For Cd4Hg2Te5S (P3m1), the density depends on strain along [0001] under uniaxial stress. Which value gives 6.029 g/cm³, within 0.005 g/cm³? PBE calculations in VASP 6.6.1 decide. Only a limited set of settings is available. It consists of -2, -1, 0, +1 and +2 %.

The first run, at -1 %, gives 6.082 g/cm³. We know that stretching a crystal usually lowers its density. The current value is too high. This points to 0 % as the next setting. The result is 6.056 g/cm³.

By a straight line through the last two points, the target lies at about +1.0 %. The run at +1 %, the nearest setting, gives 6.030 g/cm³. It meets the tolerance. In total the search took three runs.

All runs so far appear in the next table. They are given in the order in which they were made.

| strain (%) | density (g/cm³) |
|---|---|
| -1 | 6.082 |
| 0 | 6.056 |
| 1 | 6.030 |